## Finding the strain along [001] under uniaxial stress at which Ga2In4As3P3 (Cm) reaches a target volume per atom

Exercise: at which strain along [001] under uniaxial stress does the volume per atom of Ga2In4As3P3 (Cm) reach 24.942 Å³, within 0.020 Å³? Calculations with r2SCAN in VASP 6.6.1 answer this. Runs are possible only at -2, -1, 0, +1 and +2 %.

At +1 %, the first run gives 25.174 Å³. Because stretching a crystal usually gives it more volume, a result that is too high calls for 0 % next. It gives 25.092 Å³. A straight line through the last two runs reaches the target at about -1.8 %. The nearest available setting is -2 %, which gives 24.934 Å³. Close enough to 24.942 Å³, within the tolerance. Done.